Question: at which biaxial strain in the (11-20) plane does the band gap of Hf2Si3C5 (P3m1) reach 1.984 eV, within 0.020 eV? I answer it with GLLB-SC calculations in GPAW 26.7.0. The geometries come from an earlier relaxation with PBEsol. My calculations are restricted to 0, +1, +2 and +3 %, so the answer has to come from those runs.

The first setting I try is 0 %. Result: 2.211 eV. The first run already sat at an end of the available settings and gave a value that is too high. Only one direction is left to try. I took +1 %, which gives 2.155 eV. Closer, but not there yet. I go on to +2 %, which gives 1.982 eV. That is inside the tolerance, and I need no further runs.